Among 12 crystals that contain oxygen, the search looks for an effective electron mass of 0.61 mₑ, within 0.09 mₑ. Each candidate receives its own calculation with AM05 in SIESTA. The calculations use crystal structures relaxed beforehand with another method, r2SCAN. Earlier calculations provide the minimum direct gap of every candidate. The table shows these values.

| candidate | structure | minimum direct gap (eV) |
|---|---|---|
| Sc3ZnGaCdO8 | R3m | 2.73 |
| Ba2MgGe2O7 | P-42_1m | 3.93 |
| TiSi2GeO8 | P3m1 | 4.56 |
| CsLuTi2O6 | Amm2 | 2.97 |
| ZnGaIn3CdO8 | R3m | 1.28 |
| Ba2ZnGe2O7 | P-42_1m | 3.50 |
| Ba3SrTa2O9 | P6_3/mmc | 3.81 |
| NbAlSn2O6 | Amm2 | 1.52 |
| LaLuTaNbO8 | P2 | 3.66 |
| SrTiBi2O6 | R32 | 0.82 |
| Si2GePbO8 | P3m1 | 0.72 |
| TiSiGeO6 | P2 | 4.26 |

In earlier results for crystals that contain oxygen, the effective electron mass is mostly larger when the minimum direct gap is larger. The candidates are chosen with this in mind.

The first candidate is SrTiBi2O6. Its effective electron mass is 0.85 mₑ. The value is too high, so Si2GePbO8, with a smaller minimum direct gap of 0.72 eV, comes next and gives 0.55 mₑ. This crystal is the one the search looks for, so the search stops here.